### Tuning the volume per atom of Ge2BiSbS5 (R3m) through the strain along [1-100] under uniaxial stress

I wanted to find the strain along [1-100] under uniaxial stress at which Ge2BiSbS5 (R3m) has a volume per atom of 24.238 Å³ (tolerance 0.020 Å³), so I ran CP2K 2026.2 with rev-vdW-DF2 at several settings. Any run I do has to be at one of 0, +1.5, +3 and +4.5 %, as no other settings are possible.

I started at +1.5 % and got 24.104 Å³. The last result was too low, and since stretching a crystal usually gives it more volume, +4.5 % was the sensible next setting. That run gave 24.353 Å³.

Following a straight line through the last two results, I expected the target near +3.1 %. So I tried +3 %, the nearest setting, and got 24.229 Å³. That falls within the tolerance, so I did not need further runs. It took three runs in all.